A search over strain along [010] under uniaxial stress for a target minimum optical phonon frequency of CaMg3Se4 (Cm)

We determine the strain along [010] under uniaxial stress for which the minimum optical phonon frequency of CaMg3Se4 (Cm) equals 33.51 cm⁻¹ within 0.50 cm⁻¹, and we do so by running r2SCAN calculations in the unnamed code. For this question, the available settings are -3.6, -2.4, -1.2 and 0 %, and we cannot compute any values in between.

The search starts at 0 %, where the result is 43.93 cm⁻¹.

I start at one end of the range, and the result is too high. This leaves settings on one side only. With -2.4 %, the value becomes 37.54 cm⁻¹.

From a linear estimate based on the last two runs, we expect the target near -3.9 %. We run at -3.6 %, the closest available setting, and obtain 33.73 cm⁻¹.

The search stops here, with three runs in total, because this value matches 33.51 cm⁻¹ closely enough.